The pressure at which the volume per atom of MgTiO3 (R-3) attains 10.0 Å³, within 0.1 Å³, was located by means of rigid-ion Morse calculations in LAMMPS. Runs are available at 0, 2.5, 5 and 10 GPa and at no other settings.

The first calculation, at 2.5 GPa, gave 10.4 Å³. It is known that pressure lowers the volume per atom. With the current value too high, the search moved to 5 GPa, where the result was 10.3 Å³.

A linear estimate based on the last two runs places the target near 12.5 GPa. We therefore calculated at 10 GPa, the closest available setting, and obtained 10.0 Å³. With this value inside the tolerance, the search was concluded.